# Finding the biaxial strain in the (0001) plane that gives Ge3N4 (P31c) a target band gap

The task is to find the biaxial strain in the (0001) plane at which Ge3N4 (P31c) has a band gap of 2.431 eV, to within 0.020 eV. The calculations use LDA in VASP. Our choice is restricted to -0.5, 0, +0.5 and +1 %, because these are the only settings at which a run can be done.

The first run, at -0.5 %, gives 2.550 eV.
The first run used a setting at one end of the range, and its value came out too high. That leaves only settings on one side, so the next run uses 0 %, which gives 2.443 eV.
That is within the tolerance, and the search ends here.